Among 9 crystals of four elements, one with an effective hole mass of 1.049 mₑ, within 0.040 mₑ, was sought. Candidates were calculated one after another with PBE+rVV10L, using VASP 6.6.1. The calculations used structures previously relaxed with PBE+D3(BJ).

The following table lists the minimum direct gap of every candidate, as obtained in earlier calculations.

| candidate | structure | minimum direct gap (eV) |
|---|---|---|
| WMoTe2Se2 | P3m1 | 1.21 |
| GaIn3Se3S | P3m1 | 0.40 |
| YBi2SbS6 | Cm | 1.12 |
| Bi3SbTe3Se3 | Pm | 0.31 |
| KYI2F2 | R3m | 0.68 |
| YAgI2F2 | R3m | 0.87 |
| LiYI2F2 | R3m | 1.58 |
| Sc3SbTe3Se3 | Pm | 0.87 |
| Mo4Te2Se5S | Pm | 1.00 |

The search was guided by a trend seen earlier for crystals of four elements: where the minimum direct gap was larger, the effective hole mass was mostly larger as well.

For the first candidate, YBi2SbS6, the result was 0.934 mₑ. Too low. The search moved to a larger minimum direct gap and chose WMoTe2Se2, at 1.21 eV, which gave 1.026 mₑ. The search ended here, since this was the crystal that had been sought.